### Setting the biaxial strain in the (0001) plane to obtain a given strain normal to the plane for In2AsN (P3m1)

The aim is to find the biaxial strain in the (0001) plane that brings the strain normal to the plane of In2AsN (P3m1) to -0.367 % within 0.070 %. We calculate this with PBEsol in Quantum ESPRESSO. We compute this quantity only at -1, -0.5, +0.5 and +1 %.

The search begins at +1 %, which yields -0.689 %. So far the value is too low. The known trend that a crystal that is stretched in a plane usually gets thinner across it points toward -0.5 %, and the run there produces 0.338 %.

Drawing a straight line through the two latest results places the target at about +0.53 %. At the nearest setting, +0.5 %, we find -0.353 %. This result lies within the tolerance, and the search ends.